## A search of crystals that contain tellurium for a specified transverse speed of sound

Using MACE-MPA-0 in MACE, the transverse speed of sound is calculated for one candidate after another, in order to find which of 10 crystals that contain tellurium reaches 2.19 km/s within 0.03 km/s. For each candidate, the volume per atom has already been calculated. The values are as follows.

```
candidate	volume per atom (Å³)
Hg3Te2Se (P3m1)	35.10
AlCuTe2 (R3m)	28.21
Zn4TeSeS2 (P3m1)	23.26
GaBi2SbTe6 (Cm)	33.90
CsRbCa2Y2Te6 (C2/m)	40.71
CaCu2GeTe4 (Aem2)	29.56
Cd4Te2SeS (P3m1)	32.43
Zn4Te2SeS (P3m1)	25.84
NaMn2InTe4 (I-42m)	35.70
Hg4Te2SeS (P3m1)	33.06
```

Among crystals that contain tellurium, the transverse speed of sound has in earlier results mostly fallen as the volume per atom rises, and the search is guided accordingly.

1. The search begins with GaBi2SbTe6. Its transverse speed of sound is calculated to be 1.05 km/s.
2. As the value falls short of the target, the next candidate should have a smaller volume per atom. This is Zn4Te2SeS, at 25.84 Å³, which gives 2.01 km/s.
3. A straight line through the last two results puts the target at a volume per atom of about 24.33 Å³. Of the crystals left, Zn4TeSeS2 comes nearest, with 23.26 Å³. It gives 2.20 km/s.

The search is thus complete: this crystal meets the requirement within the tolerance.